This exercise looks for a mean nearest-neighbour distance of 2.633 Å, within 0.030 Å, among 11 crystals of two elements. Candidates are run one after the other with PET-OMAD-S in UPET 0.3.1.

Below, the candidates are listed with their known mean atomic mass.

\begin{tabular}{lrr}
\hline
candidate & structure & mean atomic mass (u) \\
\hline
Al2O3 & Cmcm & 20.4 \\
AlAs & P4\_2/mnm & 51.0 \\
Si5Ge3 & R3m & 44.8 \\
Sc5Ga3 & P6\_3/mcm & 54.2 \\
Si13Ge & R3m & 31.3 \\
Ti2N & I4\_1/amd & 36.6 \\
CaNi2 & cubic Laves & 52.5 \\
CuSi4 & Ccce & 35.2 \\
PtS & P4\_2/m & 113.6 \\
PtGe & zinc blende & 133.9 \\
LiO & P-6m2 & 11.5 \\
\hline
\end{tabular}

Earlier results for crystals of two elements show that those with a higher mean atomic mass mostly have a larger mean nearest-neighbour distance. This guides the choice of the next candidate.

Starting with Si13Ge, we get 2.354 Å.

This is too low, so the next candidate has a higher mean atomic mass: CaNi2, with 52.5 u. It gives 2.642 Å.

This crystal is the one that was looked for, and the search ends.